Which of 12 crystals that contain silicon has a minimum direct gap of 3.81 eV, within 0.20 eV? We calculate the minimum direct gap with SCAN in VASP, one candidate at a time.

The table below gives the mean atomic mass of each candidate, which we know beforehand.

| candidate | structure | mean atomic mass (u) |
|---|---|---|
| RuSi | P2_13 | 65 |
| SiGe3 | P-6m2 | 61 |
| SnSiO4 | F-43m | 35 |
| SiC | P6_3mc | 20 |
| SiGeSn2Se4S4 | C2 | 65 |
| SiO2 | P6_322 | 20 |
| Mg2Si | antifluorite | 26 |
| Si3N4 | I-43d | 20 |
| Si4SnC5 | P3m1 | 29 |
| Si3Ge | R3m | 39 |
| HfSiC2 | P3m1 | 58 |
| MgSiN2 | I-42d | 20 |

Among crystals that contain silicon, earlier results show that the minimum direct gap is mostly smaller when the mean atomic mass is higher. This guides our choice of candidate.

1. Starting with SiGeSn2Se4S4, we get a minimum direct gap of 2.19 eV.
2. We are below the target, so we go to Si3Ge, whose mean atomic mass of 39 u is lower. This gives 1.47 eV.
3. For Si3Ge the value went the wrong way, which the rule of thumb did not predict. This shows the mean atomic mass is only part of the story, and the search continues. To bring the value up toward the target, we try SiC, with a lower mean atomic mass of 20 u. The result is 3.79 eV.

This is within the tolerance of the target, so this crystal is the one we were looking for.